Search over 9 crystals that contain cobalt for a volume per atom of 13.48 Å³ within 0.10 Å³. Method: PBEsol in VASP 6.6.1, one candidate per run.

Already available for all candidates is the mean atomic mass:

| candidate | structure | mean atomic mass (u) |
|---|---|---|
| CoPt3Si4 | Cmc2_1 | 94.6 |
| Ta4Co7Ag | C2/m | 103.7 |
| Zn2Fe3Co3C2 | P4mm | 49.9 |
| Co6CuPd | Pmm2 | 65.4 |
| CoCu | C2 | 61.2 |
| Co2NiPt | R3m | 92.9 |
| MnCoPdPt | P4mm | 103.8 |
| Co2Pd5Pt | P4/mmm | 105.6 |
| TiAl2Co | P4/mmm | 40.2 |

For crystals that contain cobalt, earlier results link a higher mean atomic mass mostly to a larger volume per atom. The next candidate is picked accordingly.

1. Start with Co2Pd5Pt: 13.74 Å³.
2. Too high. Next is MnCoPdPt, whose mean atomic mass is lower (103.8 u). Result: 13.52 Å³.

So this crystal is the one sought.